### Searching crystals that contain strontium for a target band gap

The question is which of 13 crystals that contain strontium has a band gap of 2.82 eV, within 0.10 eV. The band gap is calculated with PBEsol in VASP, one candidate at a time.

For reference, the table gives the formation energy of all candidates. The numbers are from earlier calculations.

```
candidate            formation energy (eV/atom)
SrLi4N2 (I4_1/amd)                        −0.51
Ba3SrLi4P4 (C2/m)                         −0.96
Sr4Cl7F (P-43m)                           −2.67
Sr2ScAsO6 (P4/mmm)                        −2.60
Sr3Ca3Au2Hg2 (Amm2)                       −0.57
Sr3Zn6Sb5As (P31m)                        −0.49
Sr3LiRuO6 (R-3c)                          −2.32
BaSrPb2O6 (P4/mmm)                        −1.73
BaSrBi3Sb3 (P-4m2)                        −0.48
BaSrTa2N2O4 (I-42m)                       −2.44
SrHfAl2O6 (I-42m)                         −3.15
Sr3HfTiSnO9 (Amm2)                        −3.02
Sr2ReGeO6 (P-3m1)                         −2.01
```

Among crystals that contain strontium, a higher formation energy usually goes with a smaller band gap. The search uses this to pick the next candidate.

1. The first crystal tried is Sr3Ca3Au2Hg2, with a band gap of 0.00 eV.
2. This is too low. So a crystal with a lower formation energy is next: BaSrTa2N2O4, with −2.44 eV/atom. It gives 0.39 eV.
3. The value is too low. The next crystal, SrHfAl2O6, has a lower formation energy of −3.15 eV/atom. The result is 3.21 eV.
4. A linear estimate from the last two results points to a formation energy near −3.05 eV/atom. The closest remaining candidate is Sr3HfTiSnO9 (−3.02 eV/atom). Its result is 2.84 eV.

The result is within the tolerance of the target. This crystal is the answer, found after four runs.